The aim is to find, among 13 crystals of space group I-4 that contain tellurium, one with an effective hole mass of 0.310 mₑ, give or take 0.008 mₑ. Candidates are calculated one by one with r2SCAN in VASP 6.6.1.

From previous calculations, the minimum direct gap of every candidate is known. The table lists them.

| candidate | minimum direct gap (eV) |
|---|---|
| InCu2BTe4 | 1.09 |
| In2HgTe4 | 0.95 |
| ZnAg2SiTe4 | 1.06 |
| Zn5Te4Se | 1.75 |
| Cd5Te4Se | 1.09 |
| AlInCdTe4 | 1.81 |
| Al2CdTe4 | 2.18 |
| Zn4HgTe5 | 1.26 |
| WPb2TeO8 | 3.04 |
| AlInCu2Te4 | 0.96 |
| Be4HgTe5 | 2.53 |
| ZnGaInTe4 | 1.40 |
| Cd4HgTe5 | 0.80 |

Previous results for crystals of space group I-4 that contain tellurium point to a simple pattern. Where the minimum direct gap is larger, the effective hole mass is mostly larger as well, and the search follows that.

The search opens with Zn5Te4Se, and the result is 0.239 mₑ.

Too low, so the next pick has a larger minimum direct gap. That is AlInCdTe4, at 1.81 eV, and it comes out at 0.310 mₑ.

This crystal meets the target, so the search is done.